**Selecting by elastic constant C11 from a set of elemental crystals**

Problem: among 10 elemental crystals, find one with an elastic constant C11 within 10.0 GPa of 66.8 GPa. Method: LDA, in CP2K, calculating one candidate after another.

Before the search, we gather the volume per atom of each candidate from earlier calculations into a table.

```json
[
  {"candidate": "Si (I4/mmm)", "volume per atom (Å³)": 20.66},
  {"candidate": "V (bcc)", "volume per atom (Å³)": 12.54},
  {"candidate": "Mo (bcc)", "volume per atom (Å³)": 15.11},
  {"candidate": "Ge (diamond)", "volume per atom (Å³)": 21.86},
  {"candidate": "Bi (Pm-3m)", "volume per atom (Å³)": 32.79},
  {"candidate": "Te (P3_121)", "volume per atom (Å³)": 32.11},
  {"candidate": "Na (bcc)", "volume per atom (Å³)": 34.82},
  {"candidate": "Ge (P6_3/mmc)", "volume per atom (Å³)": 21.82},
  {"candidate": "Sn (diamond)", "volume per atom (Å³)": 32.97},
  {"candidate": "As (Pm-3m)", "volume per atom (Å³)": 19.13}
]
```

We can be guided by a trend seen before in elemental crystals: those with a larger volume per atom mostly have a lower elastic constant C11. A calculation for Si comes first and yields 147.3 GPa. Too high. We therefore choose Ge (diamond), whose volume per atom is larger (21.86 Å³), and find 127.6 GPa. We are above the target, so we move to Bi, with a larger volume per atom of 32.79 Å³. Its result is 142.7 GPa. Contrary to the rule of thumb, Bi takes us further from the target. Other factors besides the volume per atom must play a role, and we carry on. Since the value is too high, we look for a larger volume per atom. Na, at 34.82 Å³, gives 10.4 GPa. The linear estimate from the last two results is a volume per atom of about 33.95 Å³. We take Sn, whose volume per atom of 32.97 Å³ is nearest, and obtain 72.3 GPa. This is the crystal we were looking for, so the search ends after five runs.